# Matching a wanted density within a set of crystals that contain zinc

Among 9 crystals that contain zinc, we look for one with a density of 5.2 g/cm³, to within 0.1 g/cm³. Calculations use PET-OMat-S in UPET 0.3.1, one candidate per run. Here are the candidates with their known mean atomic masses:

```
candidate             mean atomic mass (u)
ZnCN2 (R-3m)                         26.35
Mg2Zn5CdSe8 (R3m)                    69.98
ZnAu (CsCl type)                    131.18
ZnCr4CdS8 (F-43m)                    45.88
LiScZn2O4 (P4/mmm)                   30.83
Zn6Te3Se2S (Pm)                      80.42
Zn2HgSn3P6 (P-4m2)                   72.78
CaZnCr4S8 (F-43m)                    40.71
Ca3Zn6BiAs3P2 (P31m)                 67.21
```

We choose candidates with one rule in mind: in earlier results for crystals that contain zinc, those with a higher mean atomic mass mostly had a higher density.

Candidate one: LiScZn2O4. Result: 4.6 g/cm³. The result is below the target, which points to a crystal with a higher mean atomic mass. For ZnCr4CdS8, with a mean atomic mass of 45.88 u, the value obtained is 4.0 g/cm³. The rule of thumb fails for ZnCr4CdS8, whose result moved away from the target. The mean atomic mass alone does not settle it, so we keep going. Because the result is too low, Ca3Zn6BiAs3P2 is calculated next. Its mean atomic mass of 67.21 u is higher, and it yields 5.1 g/cm³. The result is close enough to 5.2 g/cm³, so we have found the crystal we were after.